Search over pressure for a target maximum zone-centre phonon frequency without LO shift in ScAlGa2N4 (P3m1)

At which pressure does the maximum zone-centre phonon frequency without LO shift of ScAlGa2N4 (P3m1) come to 781.0 cm⁻¹, within 4.0 cm⁻¹? This is determined by calculations with PBE in VASP 6.6.1. The search is confined to 0, 4, 8 and 16 GPa, since runs are possible at these settings only.

A first run at 0 GPa gives a value of 740.9 cm⁻¹. Setting 8 GPa was chosen next. The first run, at the end of the available range, had given a value below the target, which leaves only settings on one side. The run with 8 GPa gives 780.3 cm⁻¹. That meets the target of 781.0 cm⁻¹ within the set tolerance, so no further runs are needed.